This search uses PBE+U in VASP 6.6.1 to calculate the volume per atom of 12 crystals of three elements, one at a time, until one comes to 13.7 Å³ within 0.5 Å³. Each candidate's mean atomic mass is already available. Here they are.

```json
[
  {"candidate": "EuEr4Zn15", "structure": "R-3m", "mean atomic mass (u)": 90.1},
  {"candidate": "Eu5Al2Sb6", "structure": "Pbam", "mean atomic mass (u)": 118.8},
  {"candidate": "Ta2Fe2O7", "structure": "I4_1/amd", "mean atomic mass (u)": 53.2},
  {"candidate": "Zn3Ni9O16", "structure": "C2", "mean atomic mass (u)": 35.0},
  {"candidate": "Mn2Sb2O7", "structure": "Fd-3m", "mean atomic mass (u)": 42.3},
  {"candidate": "Cd4Fe6O13", "structure": "Fmm2", "mean atomic mass (u)": 43.2},
  {"candidate": "EuNiGe", "structure": "P2_1/c", "mean atomic mass (u)": 94.4},
  {"candidate": "EuEr2S4", "structure": "Pnma", "mean atomic mass (u)": 87.8},
  {"candidate": "Na4V2O7", "structure": "C2/m", "mean atomic mass (u)": 23.5},
  {"candidate": "Cs2VF5", "structure": "Cmcm", "mean atomic mass (u)": 51.5},
  {"candidate": "GdAlPd2", "structure": "Pnma", "mean atomic mass (u)": 99.3},
  {"candidate": "CsCo2O3", "structure": "C2/m", "mean atomic mass (u)": 49.8}
]
```

Earlier results for crystals of three elements show that those with a higher mean atomic mass mostly have a larger volume per atom, which helps guide the choice. The first candidate is CsCo2O3, with a volume per atom of 18.1 Å³. The result is above the target. Moving to a lower mean atomic mass, we try Zn3Ni9O16 (35.0 u), which gives 10.2 Å³. A straight line through the last two results puts the target at a mean atomic mass of about 41.6 u. Of the crystals left, Mn2Sb2O7 comes nearest, at 42.3 u, and gives 12.4 Å³. A linear estimate from the last two results points to a mean atomic mass of about 46.6 u. The closest remaining candidate is Cd4Fe6O13 (43.2 u), which gives 16.2 Å³. The results so far, together with the search rule, narrow the wanted mean atomic mass to between 42.3 u and 43.2 u. Unfortunately, no candidate left to try falls there, so the search ends here. The closest value we saw was 12.4 Å³, for Mn2Sb2O7.